To identify a crystal with a minimum direct gap of 4.038 eV (tolerance 0.100 eV) among 15 crystals that contain nitrogen, SCAN calculations were run in VASP for one candidate at a time. Values of the volume per atom from earlier calculations are given for all candidates in the table that follows.

```
candidate           volume per atom (Å³)
ScInN2 (R-3m)                      11.98
GaAlN2 (R-3m)                       8.78
AlIn5N6 (P31m)                     14.52
Al2GaInN4 (Pm)                     11.84
GaAl3N4 (P-4m2)                    10.62
GaAlN2 (P-4m2)                     10.84
Sn3N4 (I-43d)                      14.89
In2BN3 (P3m1)                      12.35
ScAl2InN4 (P4/mmm)                 10.36
Ga3InN4 (P-4m2)                    12.33
AlBN2 (R3m)                         8.17
YScN2 (R-3m)                       12.99
GaAlN2 (P3m1)                      10.88
Sc3GaN4 (R-3m)                     10.87
AlB3N4 (P-4m2)                      6.89
```

Among crystals that contain nitrogen, earlier results showed that the minimum direct gap was mostly smaller where the volume per atom was larger, and candidates were chosen accordingly.

For GaAlN2 (P-4m2), the first crystal calculated, the result was 3.338 eV.

As the last result was too low, the search moved to a smaller volume per atom and took ScAl2InN4 (10.36 Å³), giving 1.457 eV.

For ScAl2InN4, the value moved away from the target in spite of the rule of thumb. Other factors besides the volume per atom evidently played a role, and further candidates were calculated. Since the value fell short of the target, the next candidate had a smaller volume per atom. This was AlB3N4 (6.89 Å³), which gave 4.011 eV.

This crystal was therefore the one sought, and the search ended.